### Selection among crystals that contain niobium by basal-plane product of resistivity and mean free path

A crystal with a basal-plane product of resistivity and mean free path of 21.072 ×10⁻¹⁶ Ω m² within 0.400 ×10⁻¹⁶ Ω m² is sought among 8 crystals that contain niobium. The calculations, performed one candidate at a time, employ r2SCAN in the unnamed code. Previously calculated values of the Fermi velocity are available for all candidates and are reported in the table that follows.

```
candidate,structure,mean Fermi velocity (×10⁵ m/s)
NbAlRh2,P4/mmm,6.019
NbMoN,P3m1,5.698
TiNbCN,R3m,6.461
NbVN2,P3m1,2.827
Nb2AlN,R-3m,2.783
NbGaRhRu,P4mm,4.031
NbS,WC type,5.712
TiNbAlW,P4mm,2.757
```

Earlier results for crystals that contain niobium show that those with a higher Fermi velocity mostly have a smaller basal-plane product of resistivity and mean free path. This tendency guides the choice of candidates.

The initial candidate, NbVN2, returns a basal-plane product of resistivity and mean free path of 16.877 ×10⁻¹⁶ Ω m².

The value lies below the target. The next candidate, TiNbAlW, has a lower Fermi velocity of 2.757 ×10⁵ m/s and gives 20.876 ×10⁻¹⁶ Ω m².

This identifies the crystal sought, and no further candidates need to be examined.